For LaAlO3 (cubic perovskite) I looked for the strain along [001] under uniaxial stress that gives a density of 6.664 g/cm³, accepting a deviation of up to 0.006 g/cm³. The calculations were done with PBEsol in the unnamed plane-wave code. My runs are limited to -3, -2, -1 and 0 %.

Starting point: 0 %, with a result of 6.620 g/cm³. It is known that stretching a crystal usually lowers its density. The value I have is too low, so I stepped to −2 % on the appropriate side and obtained 6.680 g/cm³. The straight line through the last two results meets the target at about −1.5 %. At −1 %, the closest setting, the result is 6.650 g/cm³. No setting meets the target. The target of 6.664 g/cm³ lies between the results for −2 % and −1 %, which are neighbours, but neither is within tolerance. The closest is −1 % with 6.650 g/cm³. A straight line between the two results reaches 6.664 g/cm³ at about −1.5 %.